**Choosing the strain along [001] under uniaxial stress that gives AgGaS2 (I-42d) a wanted minimum optical phonon frequency**

For AgGaS2 (I-42d), where does the minimum optical phonon frequency hit 32.6 cm⁻¹, to within 0.3 cm⁻¹, as we vary the strain along [001] under uniaxial stress? We find out with WC in SIESTA. What we have to work with is a fixed set of settings, namely -1.5, -0.75, 0, +0.75 and +1.5 %.

Beginning at 0 %, the result is 25.9 cm⁻¹. We're too low, and we need a second point to see the trend, so we run at +1.5 %. The result is 32.5 cm⁻¹. That is within the tolerance of the target, so the search stops here.